### Searching crystals of four elements for a wanted formation energy

Calculations with PBEsol in VASP, one candidate at a time, should find which of 13 crystals of four elements has a formation energy of -1.530 eV/atom within 0.100 eV/atom.

Earlier calculations give the volume per atom of each candidate, as the following table lists.

```
candidate             volume per atom (Å³)
ZrIr2MoSi2 (Pmn2_1)                 14.826
MgZn4CdO6 (C2)                      12.490
Sr3HfMn2O9 (P4/mmm)                 11.903
Ag6AsPS8 (Pm)                       21.171
HfTi2SiO8 (P2/m)                    10.207
Ba2TaInO6 (Fm-3m)                   14.173
CoPbSeO (Cmcm)                      18.216
ZrHfCN (P2/m)                       12.042
In4TeSeS2 (Pm)                      25.964
Al5NiCuRu3 (Pm)                     12.860
BaHfP2O8 (P-3m1)                    14.787
KLaHf2O6 (Pmm2)                     13.640
CeAl3NiPd (P6_3/mmc)                16.734
```

Earlier results for crystals of four elements guide the search. In these crystals, the formation energy is mostly higher when the volume per atom is larger.

For Al5NiCuRu3, the first candidate, the calculated formation energy is -0.639 eV/atom. This is too high, so the next candidate has a smaller volume per atom: HfTi2SiO8, with 10.207 Å³. It gives -3.111 eV/atom. A linear estimate from the last two results points to a volume per atom near 11.904 Å³. The closest remaining candidate is Sr3HfMn2O9 (11.903 Å³), which yields -2.708 eV/atom. Too low, so we pick a crystal with a larger volume per atom, namely MgZn4CdO6 at 12.490 Å³. It yields -1.599 eV/atom. With this result, the search has found the crystal it needs.